Which of the crystals of three elements has the wanted volume per atom?

The task: find, among 11 crystals of three elements, a crystal whose volume per atom is 17.02 Å³, within 0.70 Å³. Each candidate gets its own SevenNet-l3i5 calculation in SevenNet 0.13.0. Below we list the mean atomic mass of the candidates, known beforehand.

| candidate | structure | mean atomic mass (u) |
|---|---|---|
| LiGaS2 | P3m1 | 35 |
| SrMgGe | half-Heusler | 62 |
| Hg2SeS | P3m1 | 128 |
| Al2Cu3Ru3 | R-3m | 68 |
| TaMo3As4 | Pmm2 | 96 |
| Mn3Fe9Co4 | Pmmm | 56 |
| Na7LiO8 | C2/m | 18 |
| CaZn3O4 | P3m1 | 38 |
| V6AlP | Pm-3 | 45 |
| Eu3Te2S | P-3m1 | 124 |
| Ti2N2O | I4/mmm | 28 |

Among crystals of three elements, a higher mean atomic mass mostly goes with a larger volume per atom, according to earlier results. This guides our next pick.

We begin the search with Eu3Te2S and obtain 32.19 Å³. Since the value lies above the target, we move to a lower mean atomic mass and take Mn3Fe9Co4, at 56 u. It yields 11.35 Å³. Joining the last two results with a straight line, we expect the target near a mean atomic mass of 75 u. The nearest candidate left is Al2Cu3Ru3, with 68 u. It yields 13.58 Å³. Linear estimate: a mean atomic mass of about 87 u. Among the remaining crystals, TaMo3As4 (96 u) comes nearest, and its result is 16.71 Å³. This is the crystal we are looking for, so the search stops here.